The question is which of 10 crystals of four elements has an effective electron mass of 0.275 mₑ within 0.010 mₑ. To answer it, we calculate the effective electron mass with PBE in SIESTA, taking the candidates one by one. The crystal structures used here had been relaxed beforehand with PBEsol.

From earlier calculations we already know the minimum direct gap of each candidate, as listed in the following table.

| candidate | structure | minimum direct gap (eV) |
|---|---|---|
| In8SiGeO16 | P-1 | 1.2 |
| LaLuSi2O7 | C2 | 4.8 |
| YSc3GaN5 | Cm | 1.3 |
| Na3Li3I2Cl4 | P2/m | 3.1 |
| MgZn2CdS4 | Amm2 | 2.2 |
| LaYSc2O6 | I-42m | 3.3 |
| ZnCdGe2O6 | R3 | 2.1 |
| MgZr2PbO6 | Pmm2 | 3.3 |
| Sr2HfSnO6 | I4/m | 4.2 |
| Al2GaIn4P7 | R3m | 1.0 |

Earlier results for crystals of four elements show that those with a larger minimum direct gap mostly have a larger effective electron mass, and this guides our choice among the candidates. The search opens with LaLuSi2O7, whose calculated effective electron mass is 0.560 mₑ. This is too high, so a crystal with a smaller minimum direct gap is chosen next: LaYSc2O6, with a minimum direct gap of 3.3 eV. It gives 0.979 mₑ. Contrary to the rule of thumb, LaYSc2O6 took us further from the target, which shows that the minimum direct gap does not decide everything. The search goes on. As the last result is too high, we pick Al2GaIn4P7, whose minimum direct gap of 1.0 eV is smaller, and find 0.137 mₑ. A straight line through the last two results puts the target at a minimum direct gap of about 1.4 eV. Of the crystals left, YSc3GaN5 comes nearest, with 1.3 eV, and it gives 0.281 mₑ. Since this is within the tolerance of the target, this crystal is the one we were looking for.